Search over biaxial strain in the (001) plane for a target band gap in Rb3KNi2O4 (Amm2)

The task is to find the biaxial strain in the (001) plane at which the band gap of Rb3KNi2O4 (Amm2) reaches 3.868 eV, within 0.007 eV, using HSE06 calculations in the unnamed plane-wave code. Before these calculations, all structures were relaxed with PBE. The available settings were limited to -2.4, -1.2, 0, +1.2 and +2.4 %.

The search begins at 0 %, with a result of 3.818 eV. This is too low, and one run does not show which way to go, so a second run is made at -1.2 %. It gives 3.779 eV. According to a straight line through the two latest runs, the target should be met near +1.5 %. The nearest setting, +1.2 %, gives 3.852 eV. Moving in the right direction but falling short, the search continues at +2.4 %, which gives 3.886 eV. None of the settings meets the tolerance. The results for +1.2 % and +2.4 %, which are neighbours, lie on either side of 3.868 eV. Closest is +1.2 % with 3.852 eV, and linear interpolation between the two places the target near +1.8 %.